This search looks for the biaxial strain in its plane that brings the minimum direct gap of GaIn3Se3S (single layer) to 1.736 eV within 0.020 eV. All runs use PBEsol in the unnamed plane-wave code. The available settings are -1.5, -0.75, 0, +0.75 and +1.5 %, and runs at settings in between are not possible.

The search begins at -0.75 %, which gives 1.794 eV.

That is too high, and one run does not show which way to go, so a second run follows at 0 %. It gives 1.782 eV.

Going further in the same direction, the run at +0.75 % gives 1.661 eV.

The search ends without a setting that meets the tolerance. Results for the neighbouring settings 0 % and +0.75 % bracket 1.736 eV, yet both miss it. Closest is 0 %, with 1.782 eV, and linear interpolation places the target near +0.29 %.